The question is at which biaxial strain in the (0001) plane the mean nearest-neighbour distance of HfN (NiAs type) equals 2.2762 Å, to within 0.0010 Å. It is answered by PBE calculations carried out in SIESTA. Runs are available only at the following settings: -1, -0.5, 0, +0.5 and +1 %.

First run: setting -1 %, result 2.2687 Å. The current result is too low. It is known that stretching a crystal usually moves its atoms apart. Accordingly, 0 % is chosen next. Result: 2.2796 Å. From a linear estimate the target lies at about -0.31 %. At -0.5 %, the nearest available setting, the value is 2.2740 Å. Between -0.5 % and 0 %, two neighbouring settings, the computed value passes through the target of 2.2762 Å. Neither run lies within the tolerance, however. The nearest value, 2.2740 Å, belongs to -0.5 %. A linear fit through both results reaches the target at about -0.30 %.